This search determines the pressure that brings the change in volume per atom of InSe (P6_3/mmc) to −3.3 % (tolerance 0.2 %). Each run is a PBE+D4 calculation in CP2K. Runs are available only at 0.5, 1, 1.5 and 2 GPa.

We begin at 2 GPa and obtain −5.7 %. A run at one limit of the range gave a value that is too low. The search can only move inward from there. Next comes 1.5 GPa, with a result of −4.5 %. The last two results, joined by a straight line, point to about 1.00 GPa. We run the nearest available setting, 1 GPa, and obtain −3.2 %. This is within the tolerance, and the search ends.